**A worked example: screening crystals of four elements by maximum zone-centre phonon frequency without LO shift**

The task is to pick, from 11 crystals of four elements, a crystal whose maximum zone-centre phonon frequency without LO shift is 241.57 cm⁻¹, give or take 20.00 cm⁻¹. Each candidate is calculated in turn with PBEsol, using the unnamed code. Before we begin, it helps to look at the volume per atom of each candidate. The values come from earlier calculations and are shown below.

| candidate | volume per atom (Å³) |
|---|---|
| Hf2TiNbSi4 (Pmmm) | 15.9 |
| CsCuBrCl2 (Cmcm) | 27.0 |
| CdHgTeS (R3m) | 29.5 |
| Al4GaBiAs4 (R3m) | 24.4 |
| Ti3NbSi3Ge (Pm) | 14.9 |
| NbMnGaCo (F-43m) | 12.7 |
| CaPdBN (P4/nmm) | 13.2 |
| Mg2Zn2CdS5 (R3m) | 21.6 |
| Ba2Sc3GaO8 (P3) | 17.5 |
| InAgPBr (P2/m) | 21.7 |
| InGaZnO4 (Imma) | 11.5 |

When we choose among the candidates, a pattern from earlier results helps. In crystals of four elements, those with a larger volume per atom mostly have a lower maximum zone-centre phonon frequency without LO shift.

The first candidate is Ba2Sc3GaO8. Its maximum zone-centre phonon frequency without LO shift comes out as 875.08 cm⁻¹. The result is above the target. Moving to a larger volume per atom leads to CdHgTeS, whose volume per atom is 29.5 Å³. The calculation gives 256.82 cm⁻¹. This lies close enough to 241.57 cm⁻¹, so the search ends with this crystal after two runs.